### Share of N replaced by C needed for a given lattice parameter b in Al4B4AsN7 (Pm)

The lattice parameter b of Al4B4AsN7 (Pm) is to be brought to 2.822 Å, within 0.007 Å, by varying the share of N replaced by C. Each run is an r2SCAN+rVV10 calculation in the unnamed code. Runs are possible only at the following settings: 0, 3.57, 7.14 and 14.29 %.

At 3.57 % the first run gives 2.857 Å. The value is above the target, but one run cannot show the direction. At 0 % the result is 2.871 Å. A linear estimate from the last two runs gives about 12.5 %. The next run uses the nearest setting, 14.29 %, and gives 2.801 Å. The last two runs give a linear estimate of about 10.0 %. At 7.14 %, the nearest available setting, the result is 2.835 Å. Neither 7.14 % nor 14.29 %, which are neighbours, gives a result within the tolerance of the target, although 2.822 Å lies between their results. The best is 7.14 % at 2.835 Å. Interpolating linearly gives about 9.9 % for the target.

Summary of all runs, in chronological order:

| share replaced (%) | b (Å) |
|---|---|
| 3.57 | 2.857 |
| 0 | 2.871 |
| 14.29 | 2.801 |
| 7.14 | 2.835 |